Search over share of Al replaced by Ga for a target band gap of BaAl2O4 (P6_322)

To find out which share of Al replaced by Ga brought the band gap of BaAl2O4 (P6_322) to 3.78 eV (within 0.04 eV), I did a series of calculations in GPAW with WC. The structures were not relaxed in these runs, as that had already been done with HSE06. The set of settings open to calculation was 0, 25, 50, 75 and 100 %, and nothing else.

The starting point was 0 %, and the run there gave 4.01 eV. The result from the first run, made at an end setting, was too high. Because no setting existed past that end, the search could only continue in one direction, and 25 % gave 3.78 eV. That was within the tolerance of the target, so the search stopped there.